Crystals of space group P-4m2 that contain arsenic: looking for a chosen minimum direct gap

Using HSE06 in VASP, we go through 10 crystals of space group P-4m2 that contain arsenic one by one, looking for a minimum direct gap of 1.36 eV within 0.03 eV. We took structures that had already been relaxed with PBEsol. The table below lists the mean atomic mass of each candidate, which is already known.

| candidate | mean atomic mass (u) |
|---|---|
| Ga2SbAs | 84.03 |
| B2AsN | 27.64 |
| In6SbAs2P3 | 87.79 |
| B2SbAs | 54.58 |
| Al2SbAs | 62.66 |
| Al2AsP | 39.96 |
| GaBAs2 | 57.59 |
| In3CuAs2Se2 | 89.47 |
| AlIn5As6 | 87.55 |
| B2BiAs | 76.38 |

Past results for crystals of space group P-4m2 that contain arsenic point the way: a higher mean atomic mass has mostly come with a smaller minimum direct gap, and the choice follows from that.

The first candidate is Ga2SbAs, and its minimum direct gap comes out as 0.67 eV.

That is too low, so a crystal with a lower mean atomic mass is next: B2SbAs, whose mean atomic mass is 54.58 u. It gives 1.49 eV.

A straight line through the last two results puts the target at a mean atomic mass of about 59.25 u. Of the candidates left, GaBAs2 comes nearest (57.59 u), and it gives 1.34 eV.

That matches the target of 1.36 eV, and the search ends after three runs.